I have 16 crystals that contain germanium to choose from, and I want one with a formation energy of -0.48 eV/atom within 0.10 eV/atom. I compute the formation energy for one candidate at a time, with PBEsol in VASP. I start from earlier calculations, which give the mean nearest-neighbour distance for every candidate:

```
candidate          mean nearest-neighbour distance (Å)
Zn2SiGeN4 (P2_1)                                  1.84
ZrSiGe2O8 (C2)                                    1.71
ZrSi2GeN4O2 (P1)                                  1.73
ZrGe2SnO6 (Pm)                                    1.95
GeSnN2 (R3m)                                      1.95
ZrTiGe2O6 (R3m)                                   1.94
GeSnTe2 (R-3m)                                    3.01
Ge2Bi2Te3SeS (Cm)                                 2.73
Co2Ge (P6_3/mmc)                                  2.34
LaFe2Ge2 (I4/mmm)                                 2.50
ScTaGe2O6 (Pmm2)                                  1.93
Ni3Pd3Si2Ge (Pm)                                  2.34
Sr2Mn2SiGe (Pmm2)                                 2.74
EuIn2SiGe (I4mm)                                  2.75
HfGeO4 (P2_12_12)                                 1.92
Cr3GeP (P-42_1m)                                  2.27
```

To choose the next candidate, I relied on earlier results for crystals that contain germanium: in these, a larger mean nearest-neighbour distance mostly comes with a higher formation energy.

First I calculated EuIn2SiGe, and the formation energy is -0.22 eV/atom. The value is above the target. I therefore chose Ge2Bi2Te3SeS, with its smaller mean nearest-neighbour distance of 2.73 Å, and got -0.15 eV/atom. For Ge2Bi2Te3SeS the value moved the wrong way, contrary to what the rule of thumb suggests. So the mean nearest-neighbour distance does not decide everything, and I carry on. Since the result is too high, I moved to LaFe2Ge2, whose mean nearest-neighbour distance is smaller at 2.50 Å. The result is -0.52 eV/atom. With this result, I have found the crystal I was looking for, after three runs.